Using VASP with PBE, we locate the biaxial strain in the (001) plane at which NaLi3Ta2Nb2O12 (Cm) reaches a minimum direct gap of 3.516 eV to within 0.005 eV. The available settings are limited to -1.5, 0, +1.5 and +3 %.

The search begins at 0 %, which gives 3.554 eV. Since one run alone does not reveal the direction and the value is too high, we try +3 % next and obtain 3.608 eV. The last two runs define a straight line that meets the target at about -2.1 %. We therefore calculate at -1.5 %, the nearest option, which gives 3.516 eV. The search therefore ends after three runs, since the result falls within the tolerance.